## Screening crystals that contain gallium for a target band gap

The search looks among 14 crystals that contain gallium for one with a band gap of 0.666 eV, to within 0.090 eV. Candidates are calculated one after the other with LDA in Elk. Structural relaxation was done beforehand with PBEsol, a different method from that of the calculations themselves.

Already available for all candidates is the mean atomic mass, listed here:

```
candidate              mean atomic mass (u)
Y3GaN4 (Pm-3m)                        49.06
GaAlN2 (R-3m)                         31.18
Ga3InP4 (P-43m)                       55.99
Y2GaN3 (P3m1)                         48.26
Al2GaAs3 (P3m1)                       58.08
Zn4GaRe (F-43m)                       86.24
La2Al3Ga3Pd4 (P6/mmm)                 82.80
Ga2O3 (P-3m1)                         37.49
Ga2PN (P-4m2)                         46.11
GaAs (NiAs type)                      72.32
GaRu (CsCl type)                      85.40
GaInP2 (P-4m2)                        61.62
Ti4GaSn (P-6m2)                       63.32
GaAs (wurtzite)                       72.32
```

In earlier results for crystals that contain gallium, mean atomic mass and band gap have mostly moved in opposite directions, a higher mean atomic mass going with a smaller band gap. This helps decide which candidate to try.

1. The first candidate is La2Al3Ga3Pd4, with a band gap of 0.000 eV.
2. Since the value is too low, the search turns to a lower mean atomic mass, choosing GaAs (NiAs type) (72.32 u). It gives 0.000 eV.
3. To bring the value up, a crystal with a lower mean atomic mass is chosen: Al2GaAs3, at 58.08 u. It gives 0.900 eV.
4. Joining the last two results with a straight line points to a mean atomic mass of roughly 61.78 u. Of those left, GaInP2, at 61.62 u, is nearest. It gives 0.777 eV.
5. A straight line through the last two results puts the target at a mean atomic mass of about 64.81 u. Among the crystals left, Ti4GaSn comes nearest, at 63.32 u, and gives 0.000 eV.

The search ended without a match. Judging by the results so far and the rule that guided the search, the wanted crystal should have a mean atomic mass between 61.62 u and 63.32 u, but none of the untried candidates falls in that range. The closest result was that of GaInP2, at 0.777 eV.